This example searches 8 crystals that contain beryllium for a minimum direct gap of 0.97 eV, within 0.08 eV. Using GPAW 26.7.0 with PBEsol+D3(BJ), we calculate the candidates one by one. These calculations start from structures that had been relaxed with r2SCAN, not with the method used for the values themselves. The mean atomic mass is already known for every candidate and is listed in the table below.

```
candidate         mean atomic mass (u)
BeCd4Se5 (I-4)                      85
Mg4BeSe5 (I-4)                      50
ZnBeCdSe3 (P3m1)                    71
ZnBeSe2 (I-42d)                     58
CaBe2P2 (P-3m1)                     24
MgBe3O4 (I-42m)                     14
ZnBeO2 (I-42d)                      27
MgBe2P2 (P-3m1)                     21
```

Earlier results for crystals that contain beryllium show that those with a higher mean atomic mass mostly have a smaller minimum direct gap, and this guides the choice of candidates.

For the first candidate, CaBe2P2, the minimum direct gap is 1.39 eV. This is above the target. A higher mean atomic mass should help. ZnBeO2 has a mean atomic mass of 27 u, and its result is 2.69 eV. Contrary to the rule of thumb, ZnBeO2 takes us further from the target. This shows that the mean atomic mass is not the only thing that matters, and we go on. With the result too high, a higher mean atomic mass was called for, and Mg4BeSe5 (50 u) came next, giving 2.52 eV. Too high. ZnBeCdSe3, with a higher mean atomic mass of 71 u, comes next. It yields 1.00 eV. This crystal therefore meets the target, and the search stops after four runs.